For B (R-3m), we look for the strain along [1-100] under uniaxial stress giving a minimum direct gap of 2.10 eV, accepting results within 0.01 eV. The calculations use r2SCAN in VASP. No intermediate settings are available, as runs are limited to -0.75, 0, +0.75 and +1.5 %.

Starting at 0 % gives a value of 2.03 eV.

The value is below the target. With only one point, the direction is not yet known, so the next run is at -0.75 %, giving 1.98 eV.

A straight line through the last two runs reaches the target at about +1.05 %. The nearest available setting is +0.75 %, which gives 2.10 eV.

With this value inside the tolerance, the workflow finishes.